Runs with MACE-MPA-0 in MACE 0.3.16 were used to locate the biaxial strain in the (001) plane at which the mean nearest-neighbour distance of Co2Pd3Si10 (I4/mmm) equals 2.4242 Å to within 0.0007 Å. We can run the calculations at -1.6, -0.8, 0, +0.8 and +1.6 % and at no other setting.

The first run is at 0 % and gives 2.4160 Å. So far the value is too low. The next setting follows from the fact that stretching a crystal usually moves its atoms apart, which points to +1.6 %. Its result is 2.4243 Å. The value is acceptably close to 2.4242 Å, so no further runs are needed. The runs, interpolated, place exactly 2.4242 Å at around +1.581 %.